Here the task is to find, among 13 crystals that contain oxygen, a crystal with an effective electron mass of 0.454 mₑ, within 0.050 mₑ. The effective electron mass is calculated in VASP with PBE+U, candidate by candidate.

Earlier calculations give the band gap of each candidate, as listed below.

```
candidate                  band gap (eV)
BaAl2SnO6 (R32)                    0.308
Ti2GeO6 (C222)                     3.735
BaTiSnPbO6 (F-43m)                 2.724
BaZrAl2O6 (R32)                    3.049
Zr2GeO6 (C222)                     4.414
HfSnO3 (cubic perovskite)          1.796
GeSnO4 (F-43m)                     1.689
GeC2O6 (C222)                      3.655
TiSiSn2O8 (I-4m2)                  1.870
Cu4SO (P-43m)                      1.435
Mg2TiSiO6 (R3)                     3.584
Ag4SO (P-43m)                      0.730
Sr3Ti2SnO9 (P4/mmm)                2.315
```

Among crystals that contain oxygen, a larger band gap has mostly gone together with a larger effective electron mass in earlier results, and the choice of candidates follows this trend.

For GeC2O6, the first candidate, the calculated effective electron mass is 0.737 mₑ. The value exceeds the target, so the search moves to a smaller band gap, taking BaTiSnPbO6 (2.724 eV). Its result is 0.438 mₑ. This crystal meets the target, and the search ends after two runs.